Among 11 crystals of three elements, we look for an effective hole mass of 0.35 mₑ. A deviation of up to 0.03 mₑ is accepted. Candidates are calculated one by one with rev-vdW-DF2, using VASP.

From earlier calculations, the band gap of each candidate is known:

| candidate | structure | band gap (eV) |
|---|---|---|
| CdPTe3 | R-3 | 0.36 |
| WMo3O8 | P-6m2 | 0.49 |
| Hg2MoO4 | C2/c | 1.57 |
| W4SeS7 | Cm | 0.94 |
| BiTeCl | P6_3mc | 1.14 |
| SbSBr | Pnma | 1.61 |
| Sb4Te3S3 | Cm | 0.53 |
| WMo3Se8 | P-6m2 | 0.82 |
| GaInS2 | P3m1 | 0.83 |
| GaAlN2 | P3m1 | 2.24 |
| Ga5BN6 | P-62m | 1.72 |

Earlier results for crystals of three elements give a useful rule. A larger band gap mostly comes with a larger effective hole mass. So the band gap guides the choice.

We start with WMo3O8. The result is 0.56 mₑ. This is too high. So the next crystal should have a smaller band gap. We take CdPTe3, with band gap 0.36 eV. It gives 0.37 mₑ. This crystal meets the target of 0.35 mₑ. The search ends after two runs.